### Screening of crystals of space group P4/mmm for a prescribed formation energy

This search determines which of 13 crystals of space group P4/mmm reaches a formation energy of −1.71 eV/atom within 0.10 eV/atom. The formation energy is obtained with PBE in VASP, for one candidate per run. Values of mean nearest-neighbour distance for all candidates are available from earlier calculations and are given in the table.

```
candidate    mean nearest-neighbour distance (Å)
Sr2AgCBr                                   2.639
Si2GeSn                                    2.723
Pb2SbI                                     3.264
Hf3GeO8                                    2.171
Cs2NbSbO6                                  2.242
TiTa2Nb2Ru5                                2.703
WMoN2                                      2.166
Fe5Pt                                      2.502
ScFe2CuS4                                  2.374
La2PtSiO6                                  2.022
FePd                                       2.687
Y2AlFeO6                                   2.015
MnFe2CoNi8                                 2.493
```

For crystals of space group P4/mmm, earlier results indicate that mean nearest-neighbour distance and formation energy mostly rise together: a larger mean nearest-neighbour distance goes with a higher formation energy. This relation is used to select candidates.

The first candidate is Fe5Pt. Its formation energy is −0.05 eV/atom. To lower the result, Y2AlFeO6 is chosen, whose mean nearest-neighbour distance is smaller (2.015 Å). Its value is −2.68 eV/atom. From a linear estimate, the target corresponds to a mean nearest-neighbour distance near 2.195 Å. Hf3GeO8, with 2.171 Å, is the nearest remaining choice and gives −2.81 eV/atom. For Hf3GeO8, the deviation from the target increased, against the expected tendency. This shows that mean nearest-neighbour distance is not the only factor. The search proceeds. Since the value falls short of the target, the search moves to a larger mean nearest-neighbour distance. MnFe2CoNi8, at 2.493 Å, gives −0.08 eV/atom. A straight line through the last two results puts the target at a mean nearest-neighbour distance of about 2.301 Å. Of the remaining candidates, Cs2NbSbO6 (2.242 Å) comes nearest. It gives −1.75 eV/atom. This crystal meets the criterion, which concludes the search.